# Finding the biaxial strain in the (001) plane that gives Zr2Rh (I4/mcm) a chosen density

The goal is the biaxial strain in the (001) plane at which Zr2Rh (I4/mcm) has a density of 8.223 g/cm³, to within 0.009 g/cm³. Each run uses PBEsol in the unnamed plane-wave code. Only -2.25, -1.5, -0.75 and 0 % are open to calculation.

A first calculation at -2.25 % gives 8.412 g/cm³. Current value: too high. Because stretching a crystal usually lowers its density, we move to -1.5 %. Result: 8.347 g/cm³. By a linear estimate, the target lies at about -0.07 %. The closest available setting is 0 %, and it gives 8.228 g/cm³. This is within the tolerance. The search ends.